Sought: the pressure at which the band gap of GaInCu2S4 (I-42m) reaches 1.279 eV, within 0.020 eV. This is answered by calculations with TASK in GPAW 26.7.0. Prior to these calculations, all structures had been relaxed with HSE06. The available settings are limited to 0, 1.5, 3, 4.5 and 6 GPa.

A first run at 1.5 GPa gives 1.195 eV.

The result falls short of the target. To learn the direction, a second run is made at 4.5 GPa. It gives 1.372 eV.

A straight line through the two latest results meets the target at about 2.9 GPa. The setting 3 GPa is taken as nearest and gives 1.268 eV.

This is close enough to the target. The search was completed in three runs.